Search log for TiWO4 (Cmmm): which thickness of a film with (010) faces gives a density of states near the Fermi level of 0.74 states/eV per atom, with a tolerance of 0.01 states/eV per atom? Each point is a PBEsol calculation in Quantum ESPRESSO. We can run at 3.4, 6.9, 10.3 and 13.7 Å, with nothing in between.

At 13.7 Å, the first calculation returns 0.63 states/eV per atom. With the starting run at the edge of the range and its value too low, all remaining candidates lie on one side. Result for 10.3 Å: 0.65 states/eV per atom. The value moved toward the target without reaching it. A run further along, at 6.9 Å, returns 0.72 states/eV per atom. That step went the right way but not far enough, so the next run goes further, to 3.4 Å. It gives 0.74 states/eV per atom. That is within tolerance, so the search stops here.